**Searching among crystals of space group C2 for a chosen effective electron mass**

We want a crystal with an effective electron mass of 0.39 mₑ, to within 0.04 mₑ, from a list of 11 crystals of space group C2. The calculations, with LDA in VASP, go one candidate at a time.

Earlier calculations already provide the minimum direct gap of each candidate, as listed below.

| candidate | minimum direct gap (eV) |
|---|---|
| SnSiO4 | 2.99 |
| B3AsO6 | 5.02 |
| Si3SnO8 | 3.48 |
| Al2Cu2Se3S | 1.21 |
| MgGe2SnO7 | 2.73 |
| BaSr2Zn3O6 | 2.35 |
| TaGaO4 | 3.37 |
| Li2TaNbO6 | 3.67 |
| Ga2Cu2Se3S | 0.39 |
| In2Au2Se3S | 0.70 |
| SiGeO4 | 4.37 |

For crystals of space group C2, earlier results suggest a useful rule: where the minimum direct gap is larger, the effective electron mass is mostly larger too. This helps decide which candidate to try.

First in line is In2Au2Se3S, with a result of 0.28 mₑ. Since the value falls short, the search moves to Al2Cu2Se3S, whose minimum direct gap of 1.21 eV is larger. It gives 0.14 mₑ. Against expectation, the result for Al2Cu2Se3S is further from the target than before. The minimum direct gap is only part of the story, and the search proceeds. Since the value falls short, the search moves to BaSr2Zn3O6, whose minimum direct gap of 2.35 eV is larger. It gives 0.37 mₑ. The value now falls within the accepted range around the target, so this is the crystal the search was after.